Using rev-vdW-DF2 in VASP 6.6.1, we search for the strain along [110] under uniaxial stress at which GeSnO2 (P4/nmm) has a volume per atom of 16.37 Å³, to within 0.02 Å³. Calculations are available only at 0, +1, +2 and +3 %.

The calculation at 0 %, the starting point, gives 16.04 Å³. The value so far is too low. Since stretching a crystal usually gives it more volume, the next run used +2 %, which gave 16.27 Å³. A straight line through the two most recent points meets the target near +2.9 %. The run at +3 %, the nearest possible setting, yields 16.38 Å³. This value falls within the tolerance, and no further runs are needed.